We search for the biaxial strain in the (001) plane that brings the density of Si4GeC3 (P-43m) to 3.604 g/cm³. The tolerance is 0.008 g/cm³. All runs use optB88-vdW in CP2K 2026.2. The runs are limited to -1.6, -0.8, 0, +0.8 and +1.6 %.

The first run, at 0 %, gives 3.549 g/cm³. The value so far is too low. We know that stretching a crystal usually lowers its density. This points to −0.8 % as the next setting. It gives 3.588 g/cm³.

The last change was in the right direction. It was too small, so −1.6 % comes next. It yields 3.629 g/cm³. Neither −1.6 % nor −0.8 % gives a result within the tolerance. Their results lie on either side of 3.604 g/cm³. Of the two, −0.8 % comes closer, with 3.588 g/cm³. A straight line through both results meets the target at about −1.11 %.